The task is to find the biaxial strain in the (0001) plane that brings the density of HfSiC2 (P6_3mc) to 7.11 g/cm³, within 0.01 g/cm³. Each run is a calculation with PBE in Quantum ESPRESSO. Calculations are available only at the following settings: 0, +0.5, +1 and +1.5 %.

The search starts at 0 %, which gives 7.22 g/cm³. So far the result is too high. It is known that stretching a crystal usually lowers its density. The search therefore moves to +0.5 %. The value there is 7.17 g/cm³.

A straight line through the two latest results suggests about +1.10 %. Since +1 % is the nearest setting, we run there. It gives 7.11 g/cm³. That value falls within the tolerance, and the search stops here.